A search of crystals that contain bismuth for a target Young's modulus

We wish to identify which of 16 crystals that contain bismuth comes within 6.0 GPa of a Young's modulus of 39.5 GPa. Each candidate is calculated separately in MACE with MACE-MPA-0. The following table gives the formation energy for every candidate. These values were obtained in earlier calculations.

```
candidate        structure  formation energy (eV/atom)
CuAgSnBi              P3m1                      0.0517
LaMgBiSb            P4/nmm                     -0.7162
K2TlBi3S6             C2/m                     -0.6897
Sn2BiSb3Te8             Pm                     -0.1028
AlNi3Bi              P-6m2                     -0.0135
Li4Sc2BiSbS8           P-1                     -1.2337
CaBiAsO6              P312                     -1.7092
TaBi2SbO8             Immm                     -1.8653
BiAsO4                Cmmm                     -1.2033
AlGaBi2                 Cm                      0.0376
Li12Bi3Sb            Pm-3m                     -0.5632
HfCoBi        half-Heusler                     -0.3469
Lu2BiAs               R-3m                     -1.0884
K2NbBiO6                R3                     -1.9392
K4AgAuBi2             C2/m                     -0.3923
Bi4TeSeO4             Cmmm                     -1.0618
```

It helps to know a trend seen in earlier results for crystals that contain bismuth: a higher formation energy usually comes with a lower Young's modulus. We rely on this trend when picking candidates.

The first candidate is AlGaBi2, with a calculated Young's modulus of 45.9 GPa.

Because this is too high, the next run is for CuAgSnBi, a crystal with a higher formation energy (0.0517 eV/atom). It yields 43.3 GPa.

Its value matches the target of 39.5 GPa within the tolerance, so this crystal is the one we sought.